Using the unnamed code with PBE, candidates from 9 crystals of space group P4mm that contain oxygen are calculated one by one until the longitudinal speed of sound matches 7.209 km/s within 0.100 km/s. Known in advance is the mean atomic mass of each candidate, as listed here:

```
candidate   mean atomic mass (u)
ZrTi2Pb3O9                 63.50
ReMoO6                     47.27
WTeO6                      50.93
ZrTiPb2O6                  64.95
TaNbP2O10                  35.41
HfTi2Pb3O9                 69.32
Ti2SnPb3O9                 65.34
MoTeO6                     39.94
TiSnPb2O6                  67.70
```

For crystals of space group P4mm that contain oxygen, the mean atomic mass and the longitudinal speed of sound mostly move in opposite directions in earlier results, with a higher mean atomic mass going with a lower longitudinal speed of sound. The choice below follows this.

First, HfTi2Pb3O9 is calculated, giving 3.557 km/s. That is too low, so the next candidate should have a lower mean atomic mass: ReMoO6, with 47.27 u. It gives 7.262 km/s. This crystal matches the target of 7.209 km/s within the tolerance, so it is the one we were looking for.